### Selecting among crystals of space group I-4m2 by elastic constant C44

We look among 10 crystals of space group I-4m2 for one with an elastic constant C44 of 45.8 GPa, to within 4.0 GPa. Each candidate is calculated separately with MACE-MPA-0 in MACE. The table below lists the volume per atom of each candidate, taken from earlier calculations.

| candidate | volume per atom (Å³) |
|---|---|
| ZrCoMoSi2 | 15.2 |
| Zr2TiSiO8 | 12.1 |
| YTaSiGeO8 | 11.9 |
| AlIn2As3 | 27.4 |
| In2BAsP2 | 21.7 |
| MnMoB2 | 9.3 |
| AlIn2P3 | 24.5 |
| TiMoN | 12.2 |
| AlIn2Sb3 | 33.8 |
| GaB2PN2 | 9.6 |

For crystals of space group I-4m2, previous results indicate that the elastic constant C44 mostly falls as the volume per atom rises: a larger volume per atom tends to mean a lower elastic constant C44. The choice of candidate follows this trend. The calculation for ZrCoMoSi2, our first candidate, returns 57.3 GPa. To bring the value down toward the target, we try a larger volume per atom. AlIn2P3, at 24.5 Å³, gives 47.5 GPa. This crystal falls within the tolerance of the target, so the search ends with it.